Calculations with PBE in VASP are used to establish the biaxial strain in the (0001) plane that gives BeTe (wurtzite) an electronic permittivity of 7.47, to within 0.01. Runs are limited to the following settings: -3.6, -2.4, -1.2 and 0 %.

The first run, at −1.2 %, gives 7.41.

As the result is too low and a single run does not indicate the direction, a second calculation is performed at −3.6 %, yielding 7.54.

On a straight line through the last two results the target lies near −2.3 %. This is approximated by −2.4 %, which gives 7.47.

The result agrees with the target, 7.47, to within the tolerance. The search is therefore stopped.